**Looking for the right density of states near the Fermi level among films with (001) faces that contain niobium**

There are 12 films with (001) faces that contain niobium to choose from, and the target is a density of states near the Fermi level of 1.15 states/eV per atom, within 0.03 states/eV per atom. Each candidate gets its own PBEsol calculation in Quantum ESPRESSO. As a starting point, here is the mean nearest-neighbour distance of each candidate from earlier calculations.

```
candidate,crystal structure,film,mean nearest-neighbour distance (Å)
TiNb2(001),–,"10 Å, Ti at the surface",2.76
Nb3CN2(001),Immm,9.4 Å,2.12
Nb2Ag(001),–,"10 Å, Ag at the surface",2.83
Nb2CrCN2(001),Immm,18.4 Å,2.09
ZrNbP(001),Pnma,16.5 Å,2.57
Ta3Nb2C5(001),–,"11 Å, Nb at the surface",2.17
NbSi2(001),I4/mmm,16.4 Å,2.59
NbAl2(001),–,"12 Å, Nb at the surface",2.81
NbC(001),rock salt,11.1 Å,2.17
Nb(001),bcc,14.7 Å,2.78
HfNb2CN2(001),Immm,9.4 Å,2.14
NbPS(001),Immm,11.9 Å,2.44
```

Among films with (001) faces that contain niobium, a larger mean nearest-neighbour distance has mostly gone together with a higher density of states near the Fermi level in earlier results, and that pattern guides the search.

The first candidate is HfNb2CN2(001), and its density of states near the Fermi level comes out as 0.37 states/eV per atom. Since the value is below the target, Nb(001) follows, its mean nearest-neighbour distance of 2.78 Å being larger. It returns 1.16 states/eV per atom. That matches the target of 1.15 states/eV per atom, so this crystal is the one sought.